The task was to find a crystal with an effective electron mass of 1.73 mₑ, within 0.06 mₑ, among 8 crystals that contain oxygen. Calculations used RPBE in Quantum ESPRESSO, one crystal after another. The crystal structures had been relaxed with r2SCAN before these calculations.

The table shows the minimum direct gap of the candidates, as found in earlier calculations.

| candidate | structure | minimum direct gap (eV) |
|---|---|---|
| YTaO4 | P2/c | 4.56 |
| LaTaO4 | P2/c | 4.29 |
| SiSn3O8 | Immm | 1.58 |
| ZnO | P4_2/mnm | 0.98 |
| MgO | P4_2/mnm | 3.77 |
| BeO | P4_2/mnm | 7.49 |
| HfSi2SnO8 | P2 | 3.79 |
| Ba2ZrTiO6 | Fm-3m | 2.42 |

We relied on a trend seen in crystals that contain oxygen. Where the minimum direct gap was larger, the effective electron mass was mostly larger too. The next candidate was picked on that basis.

First came SiSn3O8. Its effective electron mass was 0.23 mₑ. The result was below the target. We chose YTaO4, whose minimum direct gap was larger at 4.56 eV. It gave 1.76 mₑ. That was within the tolerance, so this crystal was the one sought. No more crystals were tried.